# Finding a target ionisation energy among films with (110) faces

Our goal is an ionisation energy of 4.23 eV, within 0.20 eV, among 14 films with (110) faces. We compute the ionisation energy of one candidate after another with PBE+D3(BJ) in VASP 6.6.1. The calculations start from crystal structures that PBE has already relaxed.

We already know the band gap of each candidate from previous calculations. The values are as follows.

| candidate | crystal structure | film | band gap (eV) |
|---|---|---|---|
| CdTe(110) | zinc blende | 9.4 Å | 1.397 |
| CdS(110) | zinc blende | 16.5 Å | 1.372 |
| AlN(110) | zinc blende | 6.2 Å | 2.414 |
| AgGaS2(110) | I-42d | 6.1 Å | 1.897 |
| ZnGeP2(110) | I-42d | 7.8 Å | 0.715 |
| Si4SO7(110) | – | 12 Å, S at the surface | 3.080 |
| Na2HgO2(110) | I4/mmm | 9.8 Å | 1.917 |
| Al3PN2(110) | Cmc2_1 | 15.1 Å | 2.361 |
| SiO2(110) | – | 12 Å, O at the surface | 3.732 |
| Na2LiGaAs2(110) | Cmce | 13.9 Å | 0.709 |
| SnSiO4(110) | I4_1/amd | 9.3 Å | 1.732 |
| NaAgO(110) | half-Heusler | 6.0 Å | 0.457 |
| LaSO(110) | Cmce | 5.4 Å | 2.140 |
| MgO(110) | rock salt | 4.5 Å | 1.217 |

Among films with (110) faces, a larger band gap mostly goes with a higher ionisation energy, according to earlier results. This guides our next pick.

The first candidate is CdTe(110). It gives 5.31 eV.

Since the value lies above the target, we move to a smaller band gap and take ZnGeP2(110), at 0.715 eV. It yields 5.32 eV.

The result for ZnGeP2(110) moves away from the target, against the rule of thumb, so the band gap does not decide everything. Since the value lies above the target, we move to a smaller band gap and take NaAgO(110), at 0.457 eV. It yields 3.96 eV.

A straight line through the last two results puts the target at a band gap of about 0.508 eV. Of the candidates left, Na2LiGaAs2(110) comes nearest (0.709 eV), and it gives 4.12 eV.

This crystal meets the requirement, and we end the search.